**A crystal with the wanted volume per atom among crystals of space group P6_3mc**

I search 12 crystals of space group P6_3mc for a volume per atom of 12.02 Å³, within 0.70 Å³. Each candidate gets its own PET-OMat-S+D3(BJ) calculation in UPET. The mean atomic mass is known for all candidates, as listed below.

| candidate | mean atomic mass (u) |
|---|---|
| TiSiC2 | 25 |
| ZnPbTe2 | 132 |
| GaTe | 99 |
| Ga2InP3 | 58 |
| GaS | 51 |
| SiPbC2 | 65 |
| AlS | 30 |
| GeC | 42 |
| Ga4SbAs3 | 78 |
| HgO | 108 |
| MgZnSe2 | 62 |
| GaSe | 74 |

For crystals of space group P6_3mc, earlier results show the mean atomic mass and the volume per atom mostly rising together. I use this to pick the next candidate.

1. First comes GaTe. Its volume per atom is 29.83 Å³.
2. Too high, so I move to a lower mean atomic mass. TiSiC2 has 25 u and comes out at 11.61 Å³.

That is within the tolerance, so this is the crystal the search was for.